Calculations with PBEsol in VASP 6.6.1 are used to find the biaxial strain in the (001) plane at which Sr2SiCN4 (C2/m) has a band gap of 1.457 eV, within 0.010 eV. Only the settings -2.4, -1.6, -0.8 and 0 % are supported for runs.

The first run, at -0.8 %, gives 1.363 eV. Too low, but a single run cannot show which way to move. The second run, at -1.6 %, yields 1.256 eV. The linear estimate from the last two runs is about -0.10 %. The run at 0 %, the closest available setting, gives 1.459 eV. This is within the tolerance of the target, and the search ends after three runs.